The question here is at which strain along [110] under uniaxial stress the density of InSb (zinc blende) comes to 5.397 g/cm³, to within 0.004 g/cm³. Calculations with MACE-MPA-0 in MACE 0.3.16 are used to find it. Only the following settings can be computed: -2, -1, 0, +1 and +2 %.

We start with -1 % and obtain 5.459 g/cm³. The result is too high. Physics helps with the next choice here: stretching a crystal usually lowers its density. Following this, we move to +1 %, which gives 5.418 g/cm³. Fitting a straight line to the last two points, we expect the target at roughly +2.0 %. The closest available choice, +2 %, yields 5.400 g/cm³. That lies close enough to the target of 5.397 g/cm³, and the search is complete after three runs.